Exercise: which of 12 crystals of space group P3 has a mean nearest-neighbour distance of 2.111 Å, within 0.020 Å? The mean nearest-neighbour distance is calculated with PBE in VASP 6.6.1, one candidate at a time.

The table below lists the mean atomic mass of each candidate, known in advance.

| candidate | mean atomic mass (u) |
|---|---|
| Hf3WMo2N6 | 83 |
| Ta3Cr2WC6 | 75 |
| Si2GePbO8 | 39 |
| ZrSiGe2O8 | 33 |
| Pd6SiGe2 | 90 |
| Si3GeO8 | 24 |
| Si2GeSnO8 | 31 |
| TiSi3O8 | 22 |
| AlInI6O18 | 46 |
| WSi2GeO8 | 37 |
| ZrSi2GeO8 | 29 |
| Hf3W2MoN6 | 90 |

Guide: in earlier results for crystals of space group P3, the mean nearest-neighbour distance is mostly larger where the mean atomic mass is higher. We start with Si2GePbO8: 1.674 Å. Since the value is too low, Hf3WMo2N6 follows, its mean atomic mass being higher at 83 u. It yields 2.101 Å. This is the crystal sought, found after two runs.